Adjusting share of Se replaced by S to reach a target static permittivity in ZnSe (zinc blende)

At which share of Se replaced by S does the static permittivity of ZnSe (zinc blende) reach 9.7, within 0.1? We answer this with calculations using PBEsol in VASP. The available settings are 25, 50, 75 and 100 %. Values between them cannot be run.

We start at 25 %. The result is 10.1.

The result of the first run, made at the edge of the range of settings, was above the target. This leaves settings on one side only. Of these, 75 % is run next, with the result 9.3.

A straight line through the last two runs reaches the target at about 50 %. The nearest available setting is 50 %, and it gives 9.7.

This lies within the tolerance around the target, and the search is complete after three runs.